For AlSb (zinc blende), we search for the shear strain between [001] and [110] that gives a mean nearest-neighbour distance of 2.667 Å within 0.001 Å, using MACE-MPA-0 in MACE. The data set contains runs at 0, +1.8, +3.6 and +5.4 % only.

At 0 %, the first calculation yields 2.688 Å. A value that is too high at the outermost setting leaves only one direction open. The search therefore tries +1.8 % next and obtains 2.681 Å.

From a linear estimate through the last two points, the target lies near +5.4 %. We take +5.4 %, the nearest setting, and get 2.667 Å. This value falls within the tolerance of the target, so the search ends here after three runs.